The question for Mn2CdHg (Heusler) is at which strain along [111] under uniaxial stress its uniaxial stress reaches -4.10 GPa, within 0.40 GPa. We answer it with PBE calculations in VASP. Keep in mind that the calculations can only be done at -2.4, -1.2, +1.2 and +2.4 %.

The first run, at +1.2 %, gives 1.69 GPa. So far the result is too high. We know that more stretching needs more tensile stress, so that points to -1.2 % as the next setting. It gives -1.98 GPa. A straight line through the last two runs reaches the target at about -2.6 %. The nearest available setting is -2.4 %, which gives -4.27 GPa. That is inside the tolerance, so the search stops here after three runs.

The table below lists every run from this memo in the order it was carried out.

```json
[
  {"strain (%)": 1.2, "uniaxial stress (GPa)": 1.69},
  {"strain (%)": -1.2, "uniaxial stress (GPa)": -1.98},
  {"strain (%)": -2.4, "uniaxial stress (GPa)": -4.27}
]
```